The search covers 9 films that contain lead and looks for a minimum direct gap of 1.245 eV, allowing 0.060 eV. Candidates are calculated singly with r2SCAN, using VASP 6.6.1. For each candidate, the mean nearest-neighbour distance is known from previous calculations. The values are as follows.

| candidate | crystal structure | film | mean nearest-neighbour distance (Å) |
|---|---|---|---|
| Sn2Pb3Se4S(11-20) | R3m | 6.4 Å | 2.69 |
| SnPb2Se3(11-20) | P-3m1 | 4.3 Å | 2.79 |
| PbS(110) | rock salt | 10.4 Å | 2.86 |
| Pb3Se2S(001) | Immm | 12.8 Å | 2.85 |
| PbSe(001) | rock salt | 6.2 Å | 2.80 |
| ZnPbSeS(10-10) | P6_3mc | 3.4 Å | 2.45 |
| Ca2PbO4(010) | Pbam | 14.6 Å | 2.21 |
| Pb2TeS(11-20) | R-3m | 10.9 Å | 2.91 |
| PbClF(11-20) | P6_3/mmc | 4.3 Å | 2.45 |

In earlier results for films that contain lead, crystals whose mean nearest-neighbour distance is larger mostly have a minimum direct gap that is smaller, which serves as a guide for the selection.

1. The first calculation, for PbClF(11-20), yields 4.524 eV.
2. This is too high, so the next candidate should have a larger mean nearest-neighbour distance. The choice is Pb2TeS(11-20), whose mean nearest-neighbour distance is 2.91 Å, and it gives 0.577 eV.
3. The linear estimate from the last two results is a mean nearest-neighbour distance of about 2.83 Å. Among those left, Pb3Se2S(001) lies closest (2.85 Å) and gives 1.232 eV.

This crystal satisfies the target within the tolerance, which ends the search after three runs.